This study addressed the biaxial strain in the (0001) plane required for a density of 6.308 g/cm³ in Zr2Ti4NbN7 (R-3m), within 0.006 g/cm³. The density was calculated with PBE using VASP. Only the settings 0, +0.5, +1 and +1.5 % were available for the calculations.

A first calculation was performed at +0.5 % and yielded 6.346 g/cm³. The next step followed from the fact that stretching a crystal usually lowers its density. Given that the value so far was too high, +1.5 % was evaluated and produced 6.272 g/cm³.

A straight line through the last two runs reached the target at about +1.01 %. The nearest available setting, +1 %, gave 6.309 g/cm³. The result was accordingly accepted as matching the target of 6.308 g/cm³, and the search was stopped.

All runs described above are listed below in the order in which they were carried out.

| strain (%) | density (g/cm³) |
|---|---|
| 0.5 | 6.346 |
| 1.5 | 6.272 |
| 1 | 6.309 |